**Tuning the transverse strain of Zr2Te2SeS (P3m1) by strain along [1-100] under uniaxial stress**

This memo records a search for the strain along [1-100] under uniaxial stress at which Zr2Te2SeS (P3m1) reaches a transverse strain of 0.3 %, give or take 0.1 %. All runs use PBE+D3(BJ) in VASP. Runs are available only at -2, -1, +1 and +2 %.

At −2 % the result is 0.7 %. The value so far is too high. Since a crystal that is stretched in one direction usually shrinks across it, I moved to +1 %, which gave −0.3 %. A straight line through the last two runs reaches the target at about −0.8 %. The nearest available setting is −1 %, which gives 0.3 %. This value is acceptable, and I stopped the search.